At which biaxial strain in the (100) plane does CoNiPt2 (Cmmm) attain a volume per atom of 12.67 Å³, within a tolerance of 0.01 Å³? Calculations with EAM in LAMMPS are used to answer this. Runs can be carried out at -0.75, 0, +0.75 and +1.5 % only.

A first calculation is carried out at 0 %. It gives 12.75 Å³.

With the value too high, the relation that stretching a crystal usually gives it more volume determines the side on which to continue. The run at −0.75 % returns 12.67 Å³. The deviation from 12.67 Å³ is within the tolerance. The search is therefore complete after two runs.